### Effective hole mass across crystals that contain aluminium: search for a target value

We search 13 crystals that contain aluminium for an effective hole mass of 0.617 mₑ, within 0.030 mₑ, running AM05 in SIESTA on a single candidate at each step. All calculations use structures relaxed beforehand with PBE. Earlier calculations provide the following values of the minimum direct gap for the candidates.

```
candidate,structure,minimum direct gap (eV)
ScAlInN3,P3m1,1.492
Y2Sc3AlN6,P3m1,1.696
Sc3AlIn2N6,P3m1,1.609
LaScAl2O6,I-42m,3.059
Al3SbAs2,Pm,0.958
AlGa2In3N6,Cm,0.609
GaAlN2,P3m1,2.664
Al4GaAs5,I-4,1.542
Al2GaIn2P5,Cm,1.614
Al3B2As3P2,R3m,0.768
Sc3Al2BN6,P3m1,2.670
LaLuAl2O6,R32,4.947
LaScAl2O6,R32,3.816
```

For crystals that contain aluminium, earlier results indicate that the minimum direct gap and the effective hole mass mostly rise together. The search therefore picks candidates by their minimum direct gap.

1. First, we calculate LaLuAl2O6 and obtain 0.940 mₑ.
2. To bring the result down toward the target, we choose a smaller minimum direct gap: LaScAl2O6 (R32) with 3.816 eV, giving 0.975 mₑ.
3. The value for LaScAl2O6 (R32) departs from the target instead of approaching it, so the minimum direct gap alone does not guide the search reliably. Further candidates follow. To bring the result down toward the target, we choose a smaller minimum direct gap: GaAlN2 with 2.664 eV, giving 0.597 mₑ.

This meets the target of 0.617 mₑ, and the search stops after three runs.